The pressure is sought at which ScRu (CsCl type) has a maximum zone-centre phonon frequency without LO shift of 251 cm⁻¹ within 1 cm⁻¹. Each run is a PBEsol calculation in VASP. Runs can be performed at 0, 4, 8, 12 and 16 GPa and at no other setting.

First run: 0 GPa, with 220 cm⁻¹. The first run sat at one end of the settings and fell short of the target. Only one side is left to search, so 4 GPa comes next, with 230 cm⁻¹. A straight line through the last two runs reaches the target at about 12.4 GPa. The nearest available setting, 12 GPa, gives 247 cm⁻¹. Moving further in the same direction, a run at 16 GPa gives 254 cm⁻¹. Between the neighbouring settings 12 GPa and 16 GPa, the results pass the target 251 cm⁻¹ without either coming within the tolerance. Setting 16 GPa comes closest, with 254 cm⁻¹. By linear interpolation the target would be reached at about 14.3 GPa.